**Control of the volume per atom of SiGeO4 (Cmmm) by biaxial strain in the (001) plane**

This search seeks the biaxial strain in the (001) plane at which the volume per atom of SiGeO4 (Cmmm) equals 9.09 Å³ within 0.02 Å³, computed with rigid-ion Morse in LAMMPS. Calculations are available only at 0, +1, +2 and +3 %.

The run at 0 % returns 8.87 Å³. The current value is too low, and stretching a crystal usually gives it more volume. The search therefore moves to +2 %, with 9.10 Å³. With this result within tolerance, the search for 9.09 Å³ ends.